**Biaxial strain in the (010) plane required for a target maximum zone-centre phonon frequency without LO shift in ZrSnO4 (Cmmm)**

This search looks for the biaxial strain in the (010) plane that gives ZrSnO4 (Cmmm) a maximum zone-centre phonon frequency without LO shift of 802 cm⁻¹, with a tolerance of 6 cm⁻¹. All runs use PBEsol in VASP. Runs are available only at -3, -2, -1 and 0 %.

The first run, at 0 %, gives 745 cm⁻¹. Run one, at the end of the available range, fell short of the target. This left settings on a single side only. The next choice was -1 %, with a result of 765 cm⁻¹.

A linear estimate points to roughly -2.9 %, so the next run is at the nearest setting, -3 %. It gives 819 cm⁻¹. By a straight line through the two latest values, the target lies at about -2.4 %. At -2 %, the nearest setting, the result is 790 cm⁻¹. The search ends without a match. The target of 802 cm⁻¹ lies between the results for -3 % and -2 %, which are adjacent settings. Neither is within the tolerance. The nearer one is -2 %, with 790 cm⁻¹, and linear interpolation puts the target at about -2.4 %.